Tuning the volume per atom of In6SbAs2P3 (P3m1) by biaxial strain in the (0001) plane

We run Quantum ESPRESSO with PBEsol at several values of the biaxial strain in the (0001) plane until the volume per atom of In6SbAs2P3 (P3m1) lies within 0.03 Å³ of 27.43 Å³. The setup permits runs at -1.5, -1, -0.5 and 0 %. No intermediate or further settings enter the calculation.

We begin with a run at 0 %. It gives 27.81 Å³. So far the value is too high. We know that stretching a crystal usually gives it more volume. The next run therefore uses −0.5 % and returns 27.62 Å³.

Drawing a straight line through the last two results, we expect the target at about −1.00 %. The run at −1 %, the nearest setting, yields 27.43 Å³. The value falls within the tolerance. We stop the search.